Using PET-OMat-S in UPET, I looked for the biaxial strain in the (100) plane at which the mean nearest-neighbour distance of MnFeNi5Pt (P4/mmm) equals 2.49 Å to within 0.01 Å. Only the following settings could be computed: -3, -2, -1 and 0 %.

I started at -1 % and got 2.52 Å. So far the value was too high. It is well established that stretching a crystal usually moves its atoms apart, so the next setting to try was -2 %, and it gave 2.49 Å. This falls within the tolerance, and I stopped there.